Here are 12 crystals that contain silicon. We want one whose mean nearest-neighbour distance comes to 1.7860 Å, within 0.0300 Å. Candidates are calculated one after another with PET-MAD-S 1.6 in UPET. The following table lists the known mean atomic mass of each candidate:

| candidate | structure | mean atomic mass (u) |
|---|---|---|
| W3Si5Ge | Cm | 84.95 |
| TiCo2Mo2Si3 | Cmcm | 55.24 |
| Si5Ge4SnC2 | Cm | 47.81 |
| TiNb2Si2 | P4/mbm | 57.97 |
| Si7Ge5 | Cm | 46.65 |
| Ge2SiN4 | spinel | 32.77 |
| V2SiAs2S2 | P-6m2 | 49.13 |
| TaWMo2Si4Ge4 | Imm2 | 79.96 |
| Si3Sn | C2 | 50.74 |
| Li2SiN2 | I4/mmm | 14.00 |
| Ba2SiGe3 | Imm2 | 86.77 |
| SiGe4 | I-4m2 | 63.72 |

Earlier results for crystals that contain silicon show a pattern. Those with a higher mean atomic mass mostly have a larger mean nearest-neighbour distance. That helps steer the search.

The search opens with TaWMo2Si4Ge4. Its mean nearest-neighbour distance is 2.6452 Å. That is too high, so the next candidate should have a lower mean atomic mass. The choice is Li2SiN2, whose mean atomic mass is 14.00 u. It gives 1.7859 Å. This crystal matches 1.7860 Å closely enough. The search is over.